Finding one of the crystals of three elements with the wanted maximum zone-centre phonon frequency without LO shift

Which of 13 crystals of three elements has a maximum zone-centre phonon frequency without LO shift of 641.38 cm⁻¹, within 20.00 cm⁻¹? To answer this, we calculated the maximum zone-centre phonon frequency without LO shift of the candidates one at a time, with PET-MAD-S 1.6 in UPET. For each of the candidates, the volume per atom is available from previous calculations, as shown below.

```
candidate,structure,volume per atom (Å³)
Ga2In3As5,Imm2,26.1
Ga2AsP,C2,21.5
KCdSb,P4/nmm,32.0
BaAu4S6,R-3m,33.2
Na3Li3P2,P3m1,19.1
InCuPd2,P-6m2,17.8
Sc4GaN5,C2/m,10.9
GaGeSn2,Cm,23.0
Sn2SN2,P6_3/mmc,14.9
Mg10GaTl,C2,22.1
CaCd3O4,Pm-3m,13.2
AlAuTe2,R-3m,24.4
LiInC12,P6/mmm,11.3
```

Since earlier work on crystals of three elements found that a larger volume per atom usually accompanies a lower maximum zone-centre phonon frequency without LO shift, the candidates were chosen with this in mind. The first candidate was KCdSb, whose maximum zone-centre phonon frequency without LO shift came out as 142.84 cm⁻¹. Since the value lay below the target, the next candidate was Na3Li3P2, which has a smaller volume per atom of 19.1 Å³, and its calculation returned 361.15 cm⁻¹. This is too low, so we turned next to a crystal with a smaller volume per atom, namely CaCd3O4, whose volume per atom is 13.2 Å³. It gave 398.60 cm⁻¹. With the value below the target, we moved to Sc4GaN5, whose volume per atom of 10.9 Å³ is smaller, and found 632.10 cm⁻¹. That matches the target of 641.38 cm⁻¹, and the search was complete.